### The biaxial strain in the (0001) plane at which ZnCdTe2 (R3m) attains a specified volume per atom

The volume per atom of ZnCdTe2 (R3m) is to be brought to 29.6 Å³, within 0.1 Å³, by adjusting the biaxial strain in the (0001) plane. All runs use PBEsol in GPAW. Calculations are available only at the following settings: -4.5, -3, -1.5 and 0 %.

A first calculation is made at 0 %, with the result 30.7 Å³. At this stage the result is too high. It is known that stretching a crystal usually gives it more volume. The search therefore moves to -3 %, where the value is 29.6 Å³. This lies within the tolerance, and the search ends here.